# Selection of a crystal by band gap from crystals that contain sulfur

Which of 13 crystals that contain sulfur has a band gap of 1.466 eV, within 0.100 eV? To answer this, PBEsol+D3(BJ) calculations in GPAW were run for one candidate at a time. All structures were taken from prior relaxations with PBEsol.

Each candidate's mean atomic mass was available in advance and is tabulated here.

```
candidate,mean atomic mass (u)
Mg10TeSe8S (Cm),52
MgZn2SeS2 (P3m1),50
AuSbS2 (P3m1),96
MgZn2CdS4 (P3m1),49
Sb4Te3Se2S (Cm),106
Mg4Se3S (Pm-3m),46
Zn10TeSe8S (Cm),72
AlInS3 (R3c),48
SiS2 (I-42d),31
Mg6Cd2Se3S5 (P3m1),48
Mg3ZnCd2Se3S3 (P31m),58
CdS (zinc blende),72
BaCSNCl (P2_1/m),46
```

The search drew on earlier results for crystals that contain sulfur, in which a higher mean atomic mass mostly coincided with a smaller band gap.

The search began with CdS, which gave 1.024 eV.

Too low. A lower mean atomic mass was sought, and Mg10TeSe8S, at 52 u, gave 1.724 eV.

A linear estimate from the last two results placed the target near a mean atomic mass of 59 u. The closest candidate left was Mg3ZnCd2Se3S3, at 58 u, which gave 1.548 eV.

This crystal met the target, so the search stopped here.